This part of the data set asks at which thickness of a film with (100) faces the mean nearest-neighbour distance of HfCo2Si2 (I4/mmm) reaches 2.3442 Å, within 0.0010 Å. The answer comes from calculations with PBE in GPAW 26.7.0. The settings covered by the runs are 3.7, 5.6, 7.5 and 9.3 Å. No other settings can be checked with this data.

At 9.3 Å, the first calculation gives 2.3532 Å. The search started at one end of the available settings. That first value is too high, so the remaining candidates all lie on one side, and 5.6 Å comes next. Its result is 2.3382 Å. The target lies between the results at 5.6 Å and 9.3 Å, so the next run is at 7.5 Å, between the two. It gives 2.3442 Å. With 2.3442 Å at 7.5 Å, the target of 2.3442 Å is reached after three runs.